# Matching the surface energy to a target across films with (111) faces

Among 14 films with (111) faces, which reaches a surface energy of 1.688 J/m² to within 0.080 J/m²? The chgnet package calculations with CHGNet 0.3.0, one candidate at a time, will tell. The mean nearest-neighbour distance of each candidate is known from earlier calculations:

```
candidate   crystal structure    film  mean nearest-neighbour distance (Å)
Sn(111)                   fcc   8.2 Å                                 3.30
W(111)                    bcc  12.9 Å                                 2.67
MgTe2(111)               Pa-3   4.1 Å                                 2.75
VPt3(111)          Cu3Au type   4.5 Å                                 2.57
Ni3Pd(111)         Cu3Au type   8.4 Å                                 2.51
Ni3Sn(111)         Cu3Au type   6.4 Å                                 2.55
Ni(111)                   fcc  16.0 Å                                 2.47
Co(111)                   fcc   4.0 Å                                 2.40
FePd3(111)         Cu3Au type   4.4 Å                                 2.55
Mo(111)                   bcc  10.0 Å                                 2.61
ScPt3(111)         Cu3Au type   6.9 Å                                 2.79
Au(111)                   fcc   9.6 Å                                 2.88
Fe(111)                   bcc  12.2 Å                                 2.40
Ti(111)                   fcc   9.5 Å                                 2.76
```

In earlier results for films with (111) faces, mean nearest-neighbour distances and surface energies mostly move in opposite directions: a larger mean nearest-neighbour distance, a lower surface energy. The selection follows this trend.

1. The calculation for Au(111), the first candidate, yields 0.355 J/m².
2. Since that is too low, Ni(111), with a smaller mean nearest-neighbour distance of 2.47 Å, is next. Result: 1.721 J/m².

This crystal is the one sought, and the search ends here.